This section searches 15 crystals that contain tantalum for a mean nearest-neighbour distance of 2.16 Å ± 0.03 Å. Calculations use PBE in SIESTA, one candidate at a time.

The candidates and their known mean atomic mass:

| candidate | structure | mean atomic mass (u) |
|---|---|---|
| TiTaV2O8 | P2/m | 38 |
| Ta2Ga | P6_3/mmc | 144 |
| TaGe | NiAs type | 127 |
| TaNi2 | I4/mmm | 99 |
| TaW2Mo | Cmm2 | 161 |
| ScTaSn2O6 | Fm-3m | 56 |
| TiTa | P4/mmm | 114 |
| Ta2NbW2C5 | R-3m | 88 |
| TaSbO5 | Pmma | 55 |
| TaAsO5 | C2/c | 48 |
| Zr3TaSi4 | Pm | 71 |
| Ta3NbN4O4 | Cm | 63 |
| TaMoN | P3m1 | 97 |
| TaCoNiIr | Pmmm | 123 |
| Ba2TaSnO6 | Fm-3m | 67 |

Among crystals that contain tantalum, a higher mean atomic mass has mostly gone with a larger mean nearest-neighbour distance in earlier results, and the search uses this.

Candidate 1: TiTa, result 2.80 Å. The result exceeds the target. The next choice, TaAsO5, has a lower mean atomic mass of 48 u and gives 1.79 Å. A straight line through the last two results puts the target at a mean atomic mass of about 72 u. Of the candidates left, Zr3TaSi4 comes nearest, at 71 u, and it gives 2.58 Å. Fitting a straight line to the last two points gives a mean atomic mass of about 59 u. ScTaSn2O6, at 56 u, is the nearest match left. It yields 2.18 Å. Search complete: this crystal meets 2.16 Å.